### A step-by-step search among crystals of two elements for a target minimum direct gap

We have 9 crystals of two elements. We want one with a minimum direct gap of 7.908 eV, give or take 0.100 eV. Each candidate is calculated separately with HISS in the unnamed code. Before we start, let us look at what is known. Earlier calculations provide the volume per atom of each candidate. The table lists them.

<table>
<tr><th>candidate</th><th>structure</th><th>volume per atom (Å³)</th></tr>
<tr><td>HfO2</td><td>P4_2/nmc</td><td>10.93</td></tr>
<tr><td>ZnTe</td><td>zinc blende</td><td>28.48</td></tr>
<tr><td>AlN</td><td>wurtzite</td><td>10.23</td></tr>
<tr><td>SnO2</td><td>rutile</td><td>11.76</td></tr>
<tr><td>MgO</td><td>rock salt</td><td>9.18</td></tr>
<tr><td>ZnS</td><td>wurtzite</td><td>19.60</td></tr>
<tr><td>Mg2C3</td><td>C2/m</td><td>10.74</td></tr>
<tr><td>GaN</td><td>wurtzite</td><td>11.14</td></tr>
<tr><td>GaN</td><td>rock salt</td><td>9.12</td></tr>
</table>

Earlier work on crystals of two elements gives us a hint. If the volume per atom is larger, the minimum direct gap is mostly smaller. We follow this hint when choosing. The search starts at Mg2C3. There the minimum direct gap is 3.487 eV. The target is higher than this. We move to a crystal with a smaller volume per atom. That is MgO, at 9.18 Å³. The result is 7.947 eV. This is the crystal we were looking for. The search stops here.